The minimum direct gap as a criterion for choosing among crystals that contain potassium

Among 10 crystals that contain potassium, one with a minimum direct gap of 3.33 eV, within 0.20 eV, is wanted. Calculations with PBE0 in the unnamed code treat one candidate at a time. The structures used here come from an earlier relaxation with PBEsol.

The table below lists the mean atomic masses of the candidates, which are already known.

| candidate | structure | mean atomic mass (u) |
|---|---|---|
| K2BiSbTe4 | C2/m | 114.92 |
| KCd4P3 | R-3m | 72.71 |
| KScZr2O6 | Amm2 | 36.25 |
| KIn2Cl3 | Immm | 62.51 |
| KLaTi2O6 | I-42m | 36.97 |
| KLaZr2O6 | Amm2 | 45.64 |
| KAg2Cl3 | Immm | 60.20 |
| KLaSn2O6 | P4/mmm | 51.14 |
| KLaTi2O6 | Amm2 | 36.97 |
| KNa2Cl3 | Immm | 31.90 |

Among crystals that contain potassium, a higher mean atomic mass has in earlier results mostly gone together with a smaller minimum direct gap. The search draws on this tendency. For KNa2Cl3, the first candidate, the calculation yields 7.12 eV. This is too high, so a crystal with a higher mean atomic mass comes next. It is KIn2Cl3, with a mean atomic mass of 62.51 u, and it gives 3.36 eV. With this result the target is met within the tolerance. This crystal is the answer, and the search took two runs.